Density of CoSe (NiAs type) as a function of pressure

Target: a density of 8.57 g/cm³ for CoSe (NiAs type), within 0.02 g/cm³. Setting: pressure. Method: PBEsol in GPAW. Runs can be done only at 0, 2, 4 and 8 GPa, and at no other settings.

First up is 0 GPa, giving 8.18 g/cm³.

The value so far is too low. Since pressure raises the density, the next run uses 2 GPa, which gives 8.28 g/cm³.

By a linear estimate from the last two points, the target sits at about 7.8 GPa. The run at 8 GPa, the closest available, gives 8.56 g/cm³.

That is within tolerance of the target, so the search stops here after three runs.